### The ionisation energy of films that contain titanium and the search for a prescribed value

One of 15 films that contain titanium with an ionisation energy of 7.59 eV, within a tolerance of 0.20 eV, is sought. The candidates are calculated in turn with r2SCAN, using the unnamed plane-wave code.

The band gap of each candidate is known from earlier calculations and is listed in the table below.

```
candidate          crystal structure                    film  band gap (eV)
K2TiF6(10-10)                  P-3m1                  19.8 Å          5.427
Ti2Pt2SiGe(11-20)                R3m                  10.4 Å          0.211
HfTiO4(010)                     P2/c                  11.2 Å          3.646
TiWO5(100)                    Pmn2_1                   9.4 Å          1.511
TiSiO4(100)                     Cmmm                   6.3 Å          3.615
SrCaTi2O6(100)                 I-42m                   8.1 Å          2.855
ThTi2O6(010)                    C2/m                   3.8 Å          3.809
Sr2TiSnO6(100)                  I4/m                  11.3 Å          3.237
MgTiO3(11-20)                    R3c                  10.1 Å          3.265
Li2TiF6(001)                P4_2/mnm                   9.1 Å          5.175
TiNiGe(110)             half-Heusler                  11.9 Å          0.285
ZrTiO4(100)                   Pmn2_1                   7.8 Å          4.308
Sc2TiSiO7(010)                    Cm                  13.0 Å          4.272
Zr5Ti5S2O18(100)                   –  10 Å, S at the surface          2.730
TiS2(100)                     Pca2_1                  12.2 Å          0.886
```

Among films that contain titanium, earlier results indicate that the ionisation energy is mostly higher where the band gap is larger. The candidates are selected with this in mind. The first candidate is Sc2TiSiO7(010), for which an ionisation energy of 6.49 eV is obtained. The value is too low. The next candidate is therefore K2TiF6(10-10), whose band gap is larger, at 5.427 eV, and for which 7.84 eV is obtained. A straight line through the last two points meets the target at a band gap of about 5.213 eV. The candidate nearest to this among those left is Li2TiF6(001) (5.175 eV), which gives 8.85 eV. The result for Li2TiF6(001) moved away from the target, contrary to the rule of thumb, so the band gap evidently does not account for everything. The search is continued. A crystal with a smaller band gap is needed because the last value is too high. The choice falls on ZrTiO4(100) (band gap 4.308 eV), which gives 7.64 eV. The target is met by ZrTiO4(100), for which 7.64 eV is obtained. In all, four runs were required.